Tuning the density of MnGaNiPt (F-43m) by pressure

The aim was to find the pressure at which MnGaNiPt (F-43m) has a density of 12.37 g/cm³, to within 0.03 g/cm³, using PBEsol calculations in VASP. Calculations are available only at 0, 4, 8 and 12 GPa, so the answer is limited to these settings.

We started at 4 GPa, which gives 12.17 g/cm³.

It is known that pressure raises the density. As the value so far is too low, the search turned to 8 GPa, where the result was 12.39 g/cm³. That is close enough to the target, 12.37 g/cm³, and the search stops here after two runs.